Suppose we need a crystal with a density of states near the Fermi level of 0.30 states/eV per atom, within 0.02 states/eV per atom, from a set of 12 crystals of three elements. Calculations with PBE+D3(BJ) in GPAW are done for one candidate after another. Before these calculations, all structures were relaxed with r2SCAN.

For each candidate, the mean atomic mass is known in advance, as listed here.

| candidate | structure | mean atomic mass (u) |
|---|---|---|
| SrIn2Si2 | I4/mmm | 75 |
| Ga4BiAs3 | Pmm2 | 89 |
| Cu2NF | P-4m2 | 40 |
| Bi2TeO2 | I4/mmm | 116 |
| SrLi2Si2 | I4/mmm | 32 |
| Cu4SnAs4 | P-43m | 75 |
| Cu3Ag3Sn2 | Pm | 94 |
| GeSnPb4 | P3m1 | 170 |
| SrZn2Sb2 | P-3m1 | 92 |
| SrAg2Si2 | I4/mmm | 72 |
| GeSn4C3 | Amm2 | 73 |
| Cu4SnP4 | P-43m | 55 |

For crystals of three elements, a higher mean atomic mass mostly goes with a lower density of states near the Fermi level, as earlier results show. We use this to choose among the candidates.

1. We begin with SrLi2Si2, which gives 0.38 states/eV per atom.
2. The result is too high. Following the rule of thumb, we pick Cu4SnP4, which has a higher mean atomic mass of 55 u, and obtain 0.48 states/eV per atom.
3. Against expectation, Cu4SnP4 moved away from the target, a reminder that the mean atomic mass is only a rough guide. Being above the target, this points to a higher mean atomic mass, so we try SrZn2Sb2 at 92 u. It yields 0.03 states/eV per atom.
4. A linear estimate from the last two results suggests a mean atomic mass near 70 u. The closest remaining candidate is SrAg2Si2, at 72 u, which yields 0.29 states/eV per atom.

This is the crystal we wanted, and the search ended after four runs.